We have 12 hafnium vacancies. We want one whose defect formation energy is 9.39 eV, give or take 0.30 eV. Candidates are calculated one by one with PBEsol in the unnamed code. Earlier calculations give the outward shift of the neighbours of each candidate. They are listed below.

```
candidate,crystal structure,defect,mean outward shift of neighbours (Å)
HfCo2,cubic Laves,"Hf vacancy, cell of 23 atoms",0.0
Hf4WC5,R-3m,"Hf vacancy (site 2 of 2), cell of 29 atoms",0.1
Hf2Mn,Fd-3m,"Hf vacancy (6-fold site), cell of 23 atoms",-0.1
HfCoNiSi2,C2/m,"Hf vacancy, cell of 29 atoms",0.0
ZrHf3O8,Pmm2,"Hf vacancy (site 1 of 2), cell of 23 atoms",0.1
ZrHf2TiC2N2,P4/mmm,"Hf vacancy, cell of 31 atoms",0.1
ZrHfSnSe6,–,"Hf vacancy, sheet, cell of 35 atoms",0.1
Hf8C5,R-3m,"Hf vacancy (4-fold site), cell of 25 atoms",0.1
Hf3P2,Pnma,"Hf vacancy (site 1 of 3), cell of 39 atoms",0.0
Hf2CN,P-3m1,"Hf vacancy, cell of 35 atoms",0.1
Zr2HfTiSi4,Pm,"Hf vacancy, cell of 31 atoms",-0.1
HfNi2Si2,I4/mmm,"Hf vacancy, cell of 24 atoms",0.0
```

For hafnium vacancies, earlier results link outward shift of the neighbours and defect formation energy. Where the outward shift of the neighbours is larger, the defect formation energy is mostly higher too. That steers the search.

The Hf vacancy in Zr2HfTiSi4 comes first. Its defect formation energy is 3.90 eV. A larger outward shift of the neighbours should bring the value up. So we try the Hf vacancy in HfCo2, at 0.0 Å. The result is 2.47 eV. The result for the Hf vacancy in HfCo2 moved away from the target, against the rule of thumb. So the outward shift of the neighbours is not all that counts. We carry on. A larger outward shift of the neighbours should bring the value up. So we try the Hf vacancy in Hf4WC5, at 0.1 Å. The result is 9.52 eV. The search ends with the Hf vacancy in Hf4WC5, at 9.52 eV, after three runs.